A crystal with a target longitudinal speed of sound among crystals of space group Imm2 that contain germanium

The question is which of 11 crystals of space group Imm2 that contain germanium has a longitudinal speed of sound of 6.5 km/s, within 0.1 km/s. I calculated the longitudinal speed of sound one candidate at a time with PET-OMAD-S in UPET 0.3.1. From earlier calculations I already had the volume per atom of each candidate:

| candidate | volume per atom (Å³) |
|---|---|
| Pd3PtSiGe3 | 15.127 |
| Si4Ge5Sn | 22.470 |
| Si7Ge3 | 20.713 |
| W4SiGe7 | 14.713 |
| W4Si7Ge | 13.567 |
| W4Si3Ge5 | 14.330 |
| Si3Ge5Pb2 | 24.778 |
| Si5Ge7Sn2 | 23.055 |
| Mg6SiGeSn | 22.619 |
| SrZrAl2Ge2 | 20.685 |
| Si3GeC2 | 13.075 |

In earlier results for crystals of space group Imm2 that contain germanium, the ones with a larger volume per atom mostly had a lower longitudinal speed of sound, which is what I used here.

The first run, on Si5Ge7Sn2, gives 5.0 km/s. That is too low. The next candidate has a smaller volume per atom. It is SrZrAl2Ge2, at 20.685 Å³, and it gives 4.8 km/s. That result for SrZrAl2Ge2 goes against the trend, so the volume per atom alone doesn't decide it. I continued from this point. To bring the value up, W4SiGe7 is chosen for its smaller volume per atom (14.713 Å³). Result: 5.6 km/s. To bring the value up, W4Si7Ge is chosen for its smaller volume per atom (13.567 Å³). Result: 6.5 km/s. This is the one, and the search ends here.